**Finding the shear strain between [001] and [110] at which Li2O (antifluorite) reaches a given band gap**

The problem is to find the shear strain between [001] and [110] at which the band gap of Li2O (antifluorite) reaches 5.32 eV, within 0.01 eV. Calculations with optB88-vdW in CP2K are used to answer it. The admissible settings for a run are 0, +2.25, +4.5 and +6.75 %. No other values can be treated.

The first run, at +6.75 %, gives 5.26 eV. The first run was placed at one end of the range of settings, and its result came out too low. Only settings on one side are left to try, so the search moves to +2.25 %, which gives 5.37 eV. A straight line through the last two runs reaches the target at about +4.3 %. The nearest available setting is +4.5 %, which gives 5.32 eV. The result therefore meets the target within the tolerance. In total, three runs were needed.